Task: tune the pressure until WSe2 (P6_3/mmc) has a density of 9.804 g/cm³, within 0.040 g/cm³. All runs are PBE+D3(BJ) in VASP. The available settings are limited to 0, 1.5, 3 and 6 GPa, and the answer must be sought among these.

At 3 GPa the first run comes out at 9.987 g/cm³.

1.5 GPa is the next setting to try, since the current value is too high and pressure raises the density. It comes out at 9.776 g/cm³. Close enough to 9.804 g/cm³, so we're done.